Search over biaxial strain in the (001) plane for SiGeSn2O8 (Immm), target minimum direct gap 1.799 eV within 0.030 eV, using PBEsol in VASP 6.6.1. The settings are limited to -2.25, -1.5, -0.75 and 0 %.

Run 1, at 0 %, gives 1.417 eV. Since the first run already sat at an end of the range and came out too low, the search can only move the other way. -1.5 % gives 1.810 eV. That meets the target of 1.799 eV within tolerance after two runs. Search complete. By interpolation between runs, 1.799 eV itself lies at about -1.458 %.